# Which pressure brings the mean nearest-neighbour distance of Ge3SnTe4 (Pmmm) to a set value

The question is which pressure gives Ge3SnTe4 (Pmmm) a mean nearest-neighbour distance of 3.002 Å, to within 0.002 Å, and it is answered by r2SCAN calculations in VASP 6.6.1. Calculations are available only at 0, 0.5, 1 and 2 GPa, so the answer has to be chosen from among these settings.

At 2 GPa, the first run gives a value of 2.968 Å. As the value we have is too low, we use the fact that pressure usually brings the atoms closer together to decide where to go next. This points to 1 GPa, for which the calculation gives 2.985 Å. The linear estimate from the last two runs is about 0.00 GPa, so the next run is at the nearest available setting, 0 GPa. It gives 3.003 Å. With this result inside the tolerance, the search is finished.